Screening crystals that contain oxygen for a wanted value of volume per atom

I want to find, among 11 crystals that contain oxygen, one with a volume per atom of 19.699 Å³ within 0.400 Å³. Each candidate is calculated separately with PBE in the unnamed code. Below is the mean atomic mass of every candidate, known before the search.

| candidate | mean atomic mass (u) |
|---|---|
| YVO3 (cubic perovskite) | 37.57 |
| VWO5 (I4mm) | 44.97 |
| CeSnO4 (I4_1/amd) | 53.80 |
| LaAgSO (P4/nmm) | 73.71 |
| Mg3Zn4CdO8 (Pm) | 35.93 |
| ReO3 (ReO3 type) | 58.55 |
| Ba2Hf2S3O3 (Fmmm) | 77.58 |
| SrHfO3 (I4/mcm) | 62.82 |
| HfTiSi2O8 (I-4m2) | 34.21 |
| SrHfAl2O6 (P4/mmm) | 41.61 |
| BaSrAg4O4 (C2) | 72.04 |

In earlier results for crystals that contain oxygen, the volume per atom is mostly larger when the mean atomic mass is higher. This tells me which candidate to try. First I calculate VWO5: 16.800 Å³. Since that falls short, I pick ReO3, with the higher mean atomic mass of 58.55 u. Its result is 13.451 Å³. Contrary to the rule of thumb, ReO3 brings me further from the target. I note that the mean atomic mass is not all that counts and carry on. To bring the value up I need a higher mean atomic mass, so I calculate Ba2Hf2S3O3 (77.58 u) and find 19.863 Å³. The result is within the tolerance, so this is the crystal I wanted.